Which share of Li replaced by Na gives Li2S (antifluorite) the wanted entropy at 298 K

Question: for which share of Li replaced by Na is the entropy at 298 K of Li2S (antifluorite) equal to 32.1 J/(K·mol of atoms), within 0.4 J/(K·mol of atoms)? I settle it with calculations at the PBEsol level in Quantum ESPRESSO 7.5. I can only carry out calculations at 0, 25, 50, 87.5 and 100 % and at no other setting.

Starting at 50 %, I get 27.8 J/(K·mol of atoms). This is too low, and one run does not tell me which way to go, so I try 100 %. It gives 31.9 J/(K·mol of atoms). I am now within the tolerance of the target and stop after two runs.